Target: a band gap of 0.820 eV within 0.004 eV for Ti2SnPbO6 (P4mm). Variable: biaxial strain in the (110) plane. Calculations: PBEsol, VASP. Given: calculations can be carried out at -1.5, -0.75, 0, +0.75 and +1.5 % and at no intermediate or further setting.

Starting at -0.75 %: 0.798 eV. Below the target, with no direction known from a single run. Run 2, at +0.75 %: 0.843 eV. By a straight line through the last two points, the target lies at about -0.02 %. Next run at 0 %, the nearest possible setting, gives 0.820 eV. The result lies within the tolerance around the target 0.820 eV. The search stops after three runs.